## Selecting from crystals that contain silver by maximum atomic spin moment

Using PBEsol in ABINIT 10.8.3, we calculate the maximum atomic spin moment of 8 crystals that contain silver one by one until a value of 2.3 μB, within 0.1 μB, is found.

As a starting point, the table below gives the density of states near the Fermi level of each candidate, taken from earlier calculations.

| candidate | structure | DOS within 0.2 eV of the Fermi level (states/eV per atom) |
|---|---|---|
| Ag3Ru | Cmmm | 0.76 |
| Ag6Mo | Fm-3m | 0.50 |
| CoAgAu2 | C2/m | 1.00 |
| Mn2GaAgTe4 | I-42m | 0.19 |
| TiAg | CsCl type | 0.94 |
| CoAg3 | Cmmm | 0.79 |
| MnAg2Sn | Heusler | 0.33 |
| TiAgPt2 | P4/mmm | 1.06 |

For crystals that contain silver, earlier results indicate that the maximum atomic spin moment is mostly smaller when the density of states near the Fermi level is higher. The search makes use of this.

The first candidate is CoAg3, with a maximum atomic spin moment of 1.8 μB. Since the result is too low, the next candidate should have a lower density of states near the Fermi level. We choose Ag3Ru, with 0.76 states/eV per atom, and obtain 0.7 μB. The calculation for Ag3Ru does not follow the rule of thumb, since the result moves away from the target. Other factors besides the density of states near the Fermi level matter, so we continue. With the result below the target, we continue with MnAg2Sn, whose density of states near the Fermi level is lower at 0.33 states/eV per atom. It gives 3.7 μB. From the last two results, a linear estimate suggests a density of states near the Fermi level of about 0.53 states/eV per atom. We therefore calculate Ag6Mo, whose density of states near the Fermi level of 0.50 states/eV per atom is the closest left, and obtain 2.3 μB. This crystal is therefore the one that was sought, and the search ends after four runs.